# Searching crystals that contain indium for a given minimum direct gap

Which of these 8 crystals that contain indium has a minimum direct gap of 2.1 eV, within 0.1 eV? Each candidate is calculated in turn, with G0W0@r2SCAN in VASP. The crystal structures were relaxed beforehand with a different method, r2SCAN+D3(BJ).

Candidates and their known mean atomic mass:

```
candidate,structure,mean atomic mass (u)
In2TeSe,R3m,109.05
In2TeSe,P-3m1,109.05
InPS4,I222,45.67
InSe,P6_3mc,96.90
AlIn7Se8,Cm,91.41
GaInSeS2,Cmc2_1,65.53
AlIn7S8,Cm,67.95
AlIn7Te8,Cm,115.72
```

Among crystals that contain indium, earlier results link the two properties. When the mean atomic mass is higher, the minimum direct gap is mostly smaller. The choice follows this.

1. For AlIn7Te8, the first candidate, the calculation gives 1.4 eV.
2. The result is below the target. So the next pick is InSe, with a lower mean atomic mass of 96.90 u. It gives 1.3 eV.
3. The result for InSe moved away from the target. This goes against the rule of thumb. So the mean atomic mass is not all that counts. The search goes on. Since the result is too low, the next candidate has a lower mean atomic mass. This is AlIn7S8, with 67.95 u. Its result: 2.1 eV.

The result is within the tolerance. The search ends with this crystal.